## Finding a crystal with a chosen surface energy among films with (100) faces

Which of 10 films with (100) faces has a surface energy of 1.41 J/m², within 0.06 J/m²? To answer this, the surface energy is calculated for one candidate at a time with MACE-MPA-0+D3(BJ) in MACE.

For each candidate, the mean nearest-neighbour distance is already known from previous calculations and is tabulated below.

```
candidate	crystal structure	film	mean nearest-neighbour distance (Å)
ZnHg4Te5(100)	I-4m2	7.0 Å	2.75
Al4GaSb5(100)	Imm2	8.7 Å	2.65
Ga2PN(100)	Pmn2_1	5.2 Å	2.00
Ca2PtO4(100)	Pbam	14.3 Å	2.12
CdSeO4(100)	Pmn2_1	9.9 Å	1.77
La2Si3N4O3(100)	P-42_1m	7.8 Å	1.76
K2HgO2(100)	I4/mmm	7.8 Å	2.21
NaGeNO(100)	Pca2_1	8.4 Å	1.88
ZnGeN2(100)	Pna2_1	13.6 Å	1.88
MgGeN2(100)	Pna2_1	8.3 Å	1.87
```

Previous work on films with (100) faces shows that a larger mean nearest-neighbour distance usually goes with a lower surface energy. Within films with (100) faces, this serves as a guide when choosing which candidate to calculate. The first candidate is La2Si3N4O3(100), with a surface energy of 2.34 J/m². The value is too high. A crystal with a larger mean nearest-neighbour distance is taken next, Ca2PtO4(100) (2.12 Å), and gives 2.01 J/m². Too high, so the search moves to a larger mean nearest-neighbour distance. K2HgO2(100), at 2.21 Å, yields 0.55 J/m². The search ends here without a result. By the rule applied and the data gathered, the mean nearest-neighbour distance of the wanted crystal ought to lie between 2.12 Å and 2.21 Å. No remaining candidate has a value in this window. The closest approach was 2.01 J/m², for Ca2PtO4(100).